Search over strain along a shortest lattice vector under uniaxial stress for a target mean nearest-neighbour distance in As2Se3 (single layer)

This entry records the search for the strain along a shortest lattice vector under uniaxial stress at which the mean nearest-neighbour distance of As2Se3 (single layer) reaches 2.5052 Å, within 0.0007 Å. Each run is an LDA calculation performed in GPAW. Calculations are available only at the following settings: -2.4, -1.2, 0, +1.2 and +2.4 %.

The initial setting is 0 %, and the corresponding result is 2.5015 Å. So far the result is too low. It is known that stretching a crystal usually moves its atoms apart. The search therefore moves to +2.4 %, which yields 2.5071 Å. Linear estimation from the two latest results suggests a setting of about +1.6 %. The nearest one available, +1.2 %, returns 2.5048 Å. This lies within the tolerance around the target of 2.5052 Å, and the search ends after three runs.